### A screen of crystals of space group P6_3/mmc by maximum atomic spin moment

The aim is to find, among 9 crystals of space group P6_3/mmc, a crystal whose maximum atomic spin moment is 3.94 μB to within 0.20 μB. Candidates were calculated one after another using PBE+U in VASP.

The volume per atom of each candidate is known from earlier calculations and is listed in the table below.

| candidate | volume per atom (Å³) |
|---|---|
| Gd2RhSi3 | 19.6 |
| EuIr9P5 | 16.6 |
| Zn4CrInO7 | 12.4 |
| Gd2Ga3Ir | 19.4 |
| Cs2RbCo3F9 | 16.1 |
| Sr3Mn2MoO9 | 13.0 |
| Eu2GdNi7B2 | 14.0 |
| BaSrCr2O6 | 12.8 |
| K3VGe2O7 | 15.8 |

The selection is guided by earlier results for crystals of space group P6_3/mmc: in these, a larger volume per atom mostly goes with a larger maximum atomic spin moment.

For EuIr9P5, the first candidate, the calculated maximum atomic spin moment is 6.73 μB.

As the result exceeds the target, the search moves to a smaller volume per atom. The next candidate, Sr3Mn2MoO9 (13.0 Å³), yields 3.98 μB.

Since the value is within the tolerance, this crystal is identified as the one sought, and no further candidates need to be examined.